# Picking out a crystal of wanted shear modulus from crystals of space group Pmm2

We search 13 crystals of space group Pmm2 for one with a shear modulus of 107.94 GPa, within 4.00 GPa, computing candidates one by one with SevenNet-0 in SevenNet 0.13.0.

Known values of the volume per atom, taken from earlier calculations, are given for all candidates in the table.

```
candidate,volume per atom (Å³)
NbVN2,10.2
MgHf2Nb,21.0
MnFeCo2Ni4,11.2
MnFeCo2Pt4,13.8
VW2MoC4,10.2
Ta3Nb3As2P4,16.7
Co3Cu3Sn2,13.5
Zn2Hg2Te3Se,31.5
SiGe,21.8
AlGa3Sb2As2,26.7
FeNi2Pt,12.3
NaZn2TlF6,14.2
Zn11Cd,15.8
```

Earlier results for crystals of space group Pmm2 show that those with a larger volume per atom mostly have a lower shear modulus. This guides the choice of candidates.

1. The first candidate is MnFeCo2Ni4, with a shear modulus of 56.13 GPa.
2. With the result too low, we turn to NbVN2, which has a smaller volume per atom (10.2 Å³). Result: 106.36 GPa.

The search is therefore over: this crystal meets 107.94 GPa.